Calculations (rev-vdW-DF2, VASP 6.6.1) are used to find at which strain along the line at right angles to a shortest lattice vector under uniaxial stress the film height of GeSb2Se4 (single layer) equals 10.598 Å, to within 0.008 Å. Runs are possible only at the following settings: -2, -1, 0, +1 and +2 %.

Run 1, at 0 %: 10.527 Å.

This is too low. The direction is not known from one run, so a second run is made at +1 %. It gives 10.488 Å.

A straight line through the last two runs reaches the target at about -1.8 %. The nearest available setting, -2 %, gives 10.597 Å.

This falls within the tolerance, so no further settings were tried.